We search for the shear strain between [1-100] and [0001] at which the minimum direct gap of GaN (wurtzite) reaches 2.059 eV within 0.007 eV, computing each run with LDA in GPAW 26.7.0. Before these calculations, we relax the crystal structures with PBEsol. The setup permits runs at 0, +1.5, +3 and +4.5 %. No intermediate or further settings enter the calculation.

At +3 %, the first calculation yields 2.014 eV.

We are below the target and do not yet know the direction, so we probe +1.5 %. The result is 2.062 eV.

That meets the tolerance, so no further run is needed.